This run series determines the shear strain between [001] and [100] at which the mean nearest-neighbour distance of YScInN3 (Imm2) reaches 2.2706 Å, within 0.0030 Å. Each run is a PBEsol calculation in VASP 6.6.1. Only the settings 0, +1.8, +3.6 and +5.4 % are available for runs.

The search starts at 0 %. The result is 2.2860 Å. With +1.8 %, the second run gives 2.2718 Å. It is chosen because the first run, made at the end of the range, gave a value that is too high. Only one side of the range was left to search. The result is close enough to the target. The search finishes after two runs.